Problem: which of the 15 crystals that contain lithium has a formation energy of −0.4268 eV/atom, to within 0.0900 eV/atom? The formation energy is calculated with MACE-MPA-0 in MACE, one candidate at a time.

The following table lists the mean nearest-neighbour distance for each candidate, taken from earlier calculations.

```
candidate	mean nearest-neighbour distance (Å)
Li6BrClO2 (P4/mmm)	2.133
Na2Li2TeO (R3m)	2.384
KLi6BiO6 (R-3m)	2.071
NaLiTaNbO6 (C2)	2.019
Li2TaOsO6 (R3)	1.982
SrLi2TaNbSe7 (Cmmm)	2.611
LiNbO3 (R3m)	1.923
Na5Li2AgO4 (C2/m)	2.140
LiAgTe (half-Heusler)	2.871
Li3Au (Fm-3m)	2.728
LiCuBi2O6 (R32)	1.950
BaLi4Se2I2 (P4/mmm)	2.781
LiCu7O4 (C2/m)	1.851
Li4InAg2Bi (R3m)	2.845
Li2GaBiO4 (P-3m1)	1.906
```

Among crystals that contain lithium, a larger mean nearest-neighbour distance has mostly gone with a higher formation energy in earlier results, and we use this to choose.

1. The calculation for Li2GaBiO4, taken first, gives −1.5414 eV/atom.
2. Too low, so Na2Li2TeO is tried next, with its larger mean nearest-neighbour distance of 2.384 Å. Result: −1.0538 eV/atom.
3. The value is too low. Moving to a larger mean nearest-neighbour distance, Li3Au (2.728 Å) gives −0.4015 eV/atom.

This is the crystal we were looking for, so the search ends here.